## Adjustment of pressure to obtain a given minimum optical phonon frequency in P3N5 (Imm2)

This section determines the pressure at which the minimum optical phonon frequency of P3N5 (Imm2) reaches 250.4 cm⁻¹, within 0.8 cm⁻¹. The question is answered by calculations with PBEsol in VASP. Only the settings 0, 2, 4 and 6 GPa are accessible to calculation.

At 6 GPa, the first run produces a value of 265.9 cm⁻¹. A result above the target at the outermost setting leaves only one direction open for the search. The calculation proceeds to 4 GPa, which gives 262.9 cm⁻¹. The last step went in the right direction but not far enough. The next run is therefore made at 0 GPa, further along, and gives 250.0 cm⁻¹. The target is thereby reached within the tolerance, and the search closes after three runs. Interpolation between the runs places the exact value of 250.4 cm⁻¹ at about 0.12 GPa.